The aim is to identify, among 13 crystals of two elements, one with a Debye temperature of 353.5 K (within 20.0 K), calculating candidates one after another with PBEsol in Quantum ESPRESSO 7.5.

Each candidate's mean nearest-neighbour distance has been obtained in earlier calculations. The values are summarised in the following table.

```
candidate,mean nearest-neighbour distance (Å)
GaAs (wurtzite),2.448
HfIr2 (cubic Laves),2.737
Al2O3 (R-3c),1.864
HfN (WC type),2.280
ZrV2 (cubic Laves),2.713
ZrAs (P6_3/mmc),2.680
CoSe (rock salt),2.420
Ga2O3 (R-3c),1.929
HfSi (Cmcm),2.549
WSi (WC type),2.508
V3Si (Pm-3n),2.393
PtW (Pmma),2.732
InTe (Immm),2.911
```

For crystals of two elements, earlier results indicate that the Debye temperature is mostly lower where the mean nearest-neighbour distance is larger. This relation was used to choose candidates. The search opens with HfSi, whose Debye temperature comes out at 400.1 K. The value lies above the target. The search therefore moves to ZrAs, whose mean nearest-neighbour distance of 2.680 Å is larger, and obtains 390.1 K. As the value is above the target, HfIr2 is chosen next for its larger mean nearest-neighbour distance of 2.737 Å, and it gives 355.0 K. This crystal is therefore the one sought, and the search ends here.